Which of 9 sheets that contain tellurium has an effective electron mass of 0.15 mₑ, within 0.02 mₑ? The effective electron mass is calculated with PBE+D3(BJ) in GPAW 26.7.0, one candidate at a time.

We begin from earlier calculations, which give the following minimum direct gap for the candidates.

```
candidate,form,minimum direct gap (eV)
Ga2Sb4Te3Se6,single layer,0.9
WTeS,3 layers,1.5
BiAsTeSe2,2 layers,0.6
ZrGeTe4,single layer,0.7
AlGaIn2Te2Se2,2 layers,0.9
ScSb3Te4Se2,2 layers,0.4
Hf3TeSe5,single layer,1.3
MoTe4Br,2 layers,0.9
CuTe2Cl,single layer,1.0
```

Among sheets that contain tellurium, a larger minimum direct gap mostly goes with a larger effective electron mass, according to earlier results. We use this to choose the next candidate.

We begin with MoTe4Br. Its effective electron mass comes out as 0.39 mₑ. The result is above the target. We therefore turn to a crystal with a smaller minimum direct gap, namely ZrGeTe4 (0.7 eV), and obtain 0.44 mₑ. For ZrGeTe4, the value went the wrong way, contrary to the rule of thumb. The minimum direct gap clearly does not decide everything, and we go on. Since the value is too high, we choose ScSb3Te4Se2, whose minimum direct gap is smaller, at 0.4 eV. Its result is 0.16 mₑ. Since this result lies within the tolerance, this crystal is the one sought.